I searched for the share of As replaced by P that gives InAs (zinc blende) a lattice parameter a of 6.189 Å, accepting a deviation of 0.010 Å. All runs used SevenNet-0 with SevenNet. No settings other than 0, 25, 50, 75 and 100 % can be used for the runs.

At 100 %, the calculation gives 5.957 Å.

An extreme setting was used first, and the value it produced is too low. The remaining options are all on one side, so the next run is at 75 %, with the result 5.999 Å.

The direction was correct but the step too short, so I went on to 50 %, which gave 6.054 Å.

Since the previous step helped but did not suffice, 25 % was tried next and gave 6.120 Å.

The last step went the right way but not far enough, so the next run was at 0 %, further on. It gave 6.191 Å.

The result is within the tolerance, which ends the search after five runs.